Here we have 10 crystals of three elements. We want one whose shear modulus is 27.25 GPa, give or take 4.00 GPa. The runs use PET-OMat-S in UPET, one candidate at a time.

For each candidate, earlier calculations provide the mean nearest-neighbour distance. The following table collects them.

```
candidate  structure  mean nearest-neighbour distance (Å)
CoRhRu2        P-6m2                                 2.58
CoNiCu          Imm2                                 2.49
Cu5AgSn6         R-3                                 2.64
Hf4NbC5       I4/mmm                                 2.29
Al3CdNi12     P4/mmm                                 2.51
CdPbSe2         R-3m                                 2.94
ScAlSb2         P3m1                                 2.74
TaAl2Ru3      P4/mmm                                 2.64
FeCo2Pd2         R3m                                 2.54
VAlFe2       Heusler                                 2.47
```

For crystals of three elements, earlier results link mean nearest-neighbour distance and shear modulus. Where the mean nearest-neighbour distance is larger, the shear modulus is mostly lower. This helps us pick candidates.

We start with Hf4NbC5. The result is 175.92 GPa. The result is too high. A crystal with a larger mean nearest-neighbour distance should help. We choose Cu5AgSn6, at 2.64 Å, and get 23.98 GPa. With this crystal the search is complete.